**Li2Mn3CdO8 (R-3m): biaxial strain in the (11-20) plane required for a given strain normal to the plane**

We seek the biaxial strain in the (11-20) plane that brings the strain normal to the plane of Li2Mn3CdO8 (R-3m) to -0.637 %, within 0.200 %, using MACE-MPA-0 calculations in MACE. Restriction: the setting is limited to -3, -1.5, +1.5 and +3 %.

First run, at +3 %: -1.435 %. It is known that a crystal that is stretched in a plane usually gets thinner across it. With the value too low, the search moves to -1.5 %, which gives 0.819 %. The last two runs, joined by a straight line, put the target near +1.4 %. Run at +1.5 %, the closest available: -0.756 %. The result lies within the tolerance around the target -0.637 %. The search stops after three runs.